To identify which of 15 point defects in crystals that contain oxygen has a change in volume per atom of 2.033 %, within 0.300 %, candidates are calculated singly with PBE in Quantum ESPRESSO. The distance to the site's neighbours of each candidate is known from earlier calculations and is listed below.

```
candidate  crystal structure                                                              defect  mean distance to neighbours (Å)
SiO2                P4_2/mnm  F-doped, −3.6% biaxial strain in the (001) plane, cell of 24 atoms                             1.94
Si3GeO8                 Pmmm                                                            4.17% Cl                             2.15
SrTiO3      cubic perovskite                                                            12.5% Bi                             2.13
Si2N2O                Cmc2_1                                           S-doped, cell of 30 atoms                             2.24
KLaTi2O6                Amm2                                           N-doped, cell of 30 atoms                             1.96
CdSiO3                   R32                                          Li-doped, cell of 40 atoms                             1.90
ZrTiPb2O6               P4mm                                                            8.33% Cl                             2.56
HfTiO4                    Cm                                                             6.25% N                             2.12
Zr4H7O                 P-43m                                          Sc-doped, cell of 24 atoms                             2.10
HfTi2GeO8               P2/m                                           N-doped, cell of 24 atoms                             2.02
MgZn4O5                   Cm                                          Al-doped, cell of 30 atoms                             1.81
Sr2TiRuO6             P4/mmm                                                             16.7% N                             1.91
LiNbO3                   R3c                                                              25% Mn                             2.21
La2O3                  P-3m1   F-doped, +1% biaxial strain in the (0001) plane, cell of 30 atoms                             2.85
Ba2ZrTiO6              Fm-3m                                                             16.7% N                             2.13
```

Earlier results for point defects in crystals that contain oxygen show that a larger distance to the site's neighbours mostly comes with a larger change in volume per atom. This trend guides the choice of candidates. Candidate 1 is Al-doped MgZn4O5, and the result is -0.191 %. This is below the target, so the next candidate has a larger distance to the site's neighbours: N-doped KLaTi2O6, with a distance to the site's neighbours of 1.96 Å. It gives 0.646 %. Linear estimation from the last two results places the target near a distance to the site's neighbours of 2.21 Å. The closest remaining candidate is LiNbO3 with 25% Mn, at 2.21 Å, which gives 1.991 %. This crystal therefore meets the criterion, and the search stops after three runs.